For MoN (P6_3/mmc), we look for the biaxial strain in the (0001) plane that brings the mean nearest-neighbour distance to 2.1675 Å, within 0.0020 Å. The runs are done with PET-OMat-S in UPET. Runs can only be done at -3, -1.5, 0, +1.5 and +3 %. Nothing in between is available.

We start at -3 % and obtain 2.1478 Å. So far the result is too low. It is known that stretching a crystal usually moves its atoms apart. This points to 0 % as the next setting, and it gives 2.1672 Å. This lies within the tolerance, and the search ends.